Finding the thickness of a film with (11-20) faces that gives MgZnSeS (P3m1) a target electron affinity

This workflow searches for the thickness of a film with (11-20) faces that brings the electron affinity of MgZnSeS (P3m1) to 3.540 eV (tolerance 0.010 eV). Each run is a PBE calculation in Quantum ESPRESSO. Calculations can be carried out only at 4.1, 6.1, 8.1 and 10.1 Å, so any answer is restricted to these settings.

At 10.1 Å, the initial run yields 3.569 eV. The first run used a setting at the end of the available range, and its result was too high. Only settings on one side therefore remain, and the next to try is 6.1 Å, which gives 3.381 eV. With the target bracketed by 6.1 Å and 10.1 Å, the search continues at 8.1 Å. The result is 3.538 eV. As this falls within the tolerance, the search is complete after three runs.